# Determination of the strain along [11-20] under uniaxial stress at which In2SbN (R3m) attains a target transverse strain

It was to be determined at which strain along [11-20] under uniaxial stress the transverse strain of In2SbN (R3m) comes to 0.410 % within 0.060 %. Calculations were performed with UPET 0.3.1 at the PET-OMat-S level. Only the settings -1.5, -0.75, +0.75 and +1.5 % can be used for the runs.

The starting point was −0.75 %, for which 0.291 % was found. A value that is too low has been obtained up to this point. Since a crystal that is stretched in one direction usually shrinks across it, the setting −1.5 % is selected next, and the result is 0.575 %. No setting is found that meets the tolerance. The results for the neighbouring settings −1.5 % and −0.75 % enclose the target of 0.410 % without reaching it closely enough. The best result, 0.291 %, is recorded for −0.75 %. Linear interpolation gives about −1.06 % as the point where the target would be met.